At which strain along [100] under uniaxial stress does the mean nearest-neighbour distance of GeSnSe2 (Pmc2_1) reach 2.6563 Å? A deviation of 0.0009 Å is allowed. The runs use rVV10 in the unnamed code. The settings at which a calculation may be performed are restricted to -4.5, -3, -1.5 and 0 %.

Start at −3 %. The result is 2.6544 Å. So far the result was too low. It is known that stretching a crystal usually moves its atoms apart. That pointed to 0 % as the next setting. The run gave 2.6632 Å.

One result is above the target, the other below. They come from −3 % and 0 %. The next run is at −1.5 %, and it yields 2.6588 Å. No setting meets the target of 2.6563 Å. The target lies between the results for −3 % and −1.5 %. These two settings are neighbours. Neither result is within the tolerance. The closest is −3 %, at 2.6544 Å. A straight line between the two results reaches 2.6563 Å at about −2.4 %.